The pressure is sought at which In3Cu2Ag5 (Pm) has a lattice parameter a of 6.5181 Å, to within 0.0040 Å. The lattice parameter a is calculated with PET-MAD-S 1.6 using UPET. Calculations are available only at the following settings: 0, 1.5, 3 and 6 GPa.

At 1.5 GPa, the first run yields 6.5742 Å. It is known that pressure usually shortens the lattice parameters. As the value was too high, the search moved to 6 GPa, and the result was 6.5155 Å. This is within the tolerance, and the search was stopped after two runs.